Screening crystals of four elements for a chosen effective electron mass

Task: find which of 10 crystals of four elements had an effective electron mass of 0.36 mₑ, within 0.02 mₑ. The effective electron mass was calculated with PBEsol in GPAW, one candidate at a time.

The band gap of each candidate was already known from earlier calculations:

| candidate | structure | band gap (eV) |
|---|---|---|
| Ba2MgGe2O7 | P-42_1m | 3.61 |
| Zn4Te2SeS | C2 | 0.92 |
| YScIn2N4 | P2/m | 1.79 |
| Rb2GaInSe4 | I-42m | 1.93 |
| BaCaHf2O6 | P4/mmm | 3.54 |
| Ba2SrSeO6 | R-3 | 2.68 |
| Zr2TiSiO8 | C2/m | 1.52 |
| GaInCdS4 | Ama2 | 1.18 |
| Rb2Ge2Br3Cl3 | P-4m2 | 0.31 |
| Zn4Be2Se3S3 | Cm | 2.14 |

For crystals of four elements, earlier results showed band gap and effective electron mass rising together: where the band gap was larger, the effective electron mass was mostly larger as well. The candidates were chosen accordingly.

A first calculation on Zn4Te2SeS gave an effective electron mass of 0.10 mₑ. Too low, so a crystal with a larger band gap was taken next: Ba2SrSeO6 (band gap 2.68 eV). It gave 0.50 mₑ. A straight line through the last two results put the target at a band gap of about 2.06 eV. Of those left, Zn4Be2Se3S3 came nearest (2.14 eV) and gave 0.18 mₑ. The search ended without a match. The results so far and the rule guiding the search indicated that the wanted crystal should have a band gap between 2.14 eV and 2.68 eV, but none of the untried candidates fell in that range. The closest result was that of Ba2SrSeO6, at 0.50 mₑ.